# Adjustment of thickness of a film with (11-20) faces to meet a net spin moment per atom specification for CoNi (WC type)

To find the thickness of a film with (11-20) faces that brings the net spin moment per atom of CoNi (WC type) to 1.234 μB (within 0.004 μB), a series of PBEsol calculations was run in VASP. Only the following settings can be checked: 3.7, 4.9, 6.1 and 7.3 Å.

A first calculation at 7.3 Å returns 1.202 μB. Too low at the extreme setting means every candidate left lies on one side of it. The next run uses 4.9 Å and returns 1.260 μB. The target lies between the results at 4.9 Å and 7.3 Å, so 6.1 Å, between the two, is next. It gives 1.232 μB. Since this is within tolerance, the search ends after three runs.

Run log, in chronological order:

```
thickness (Å),net moment per atom (μB)
7.3,1.202
4.9,1.260
6.1,1.232
```